# A worked search: volume per atom across crystals that contain niobium

Which of 9 crystals that contain niobium has a volume per atom of 16.51 Å³, to within 0.30 Å³? We calculate the volume per atom for one candidate at a time, using PET-OMAD-S in UPET.

We can make use of the mean atomic mass, which is known for every candidate and given in this table.

```
candidate          mean atomic mass (u)
Nb2SbC (P6_3/mmc)                 79.90
Nb3VCN3 (Pmm2)                    47.96
Ti2NbVSi8 (Amm2)                  38.69
Hf3NbN4 (Pm-3m)                   85.55
Nb2Pd (P4/nmm)                    97.41
Nb2RuN3 (P-62m)                   54.82
ZrNbW (Imma)                     122.66
NbAsP (C2/m)                      66.27
Ta2NbCN2 (P-6m2)                  82.47
```

A helpful pattern from earlier results on crystals that contain niobium is that a higher mean atomic mass usually comes with a larger volume per atom. We follow it when choosing. The search starts with Ta2NbCN2, for which we obtain 10.86 Å³. We are below the target, so we go to ZrNbW, whose mean atomic mass is higher at 122.66 u. This gives 18.84 Å³. Too high. Following the rule of thumb, we move to a lower mean atomic mass and try Nb2Pd (97.41 u), which gives 16.62 Å³. That is close enough to the target of 16.51 Å³, so the search ends with this crystal.